At which share of Zn replaced by Cd does the lattice parameter a of Zn5TeS4 (I-4m2) reach 4.0775 Å, within 0.0200 Å? We answer this with a series of PBEsol calculations in the unnamed plane-wave code. Because the runs could be performed only at 0, 40, 60, 80 and 100 %, the search for the wanted value is restricted to these settings.

We begin at 80 %, which yields 4.1429 Å.

This is too high, and a single run does not show which way to go, so a second run is made at 100 %. It gives 4.2259 Å.

A straight line through the last two runs reaches the target at about 64 %. The nearest available setting is 60 %, which gives 4.0679 Å.

That is close enough to the target of 4.0775 Å, and the search is complete after three runs.